# Finding the right maximum zone-centre phonon frequency without LO shift among crystals with the rock-salt structure

Looking for a maximum zone-centre phonon frequency without LO shift of 176 cm⁻¹ within 10 cm⁻¹ among 16 crystals with the rock-salt structure, calculating one candidate at a time with MACE-MPA-0 in MACE.

The table below gives the volume per atom of each candidate, taken from earlier calculations.

\begin{tabular}{lr}
\hline
candidate & volume per atom (Å³) \\
\hline
KH & 22.588 \\
TiBi & 23.413 \\
KCl & 32.709 \\
NiO & 9.590 \\
CdO & 13.595 \\
VC & 8.984 \\
ThN & 17.437 \\
NbP & 15.194 \\
NbC & 11.408 \\
TaC & 11.163 \\
TaO & 11.089 \\
ZnO & 10.179 \\
SnSb & 29.341 \\
HfC & 12.573 \\
YSe & 24.092 \\
CeTe & 32.179 \\
\hline
\end{tabular}

For crystals with the rock-salt structure, past results show volume per atom and maximum zone-centre phonon frequency without LO shift mostly moving in opposite directions: a larger volume per atom, a lower maximum zone-centre phonon frequency without LO shift. That steers the search.

Starting with ZnO: 211 cm⁻¹.

Too high, so we chose HfC, with a larger volume per atom of 12.573 Å³. It gives 387 cm⁻¹.

That went the wrong way for HfC. Volume per atom clearly isn't the whole story, but the search goes on. Since the value exceeds the target, the next candidate is YSe, whose volume per atom is larger at 24.092 Å³. Its result is 170 cm⁻¹.

This is the crystal we were looking for, found after three runs.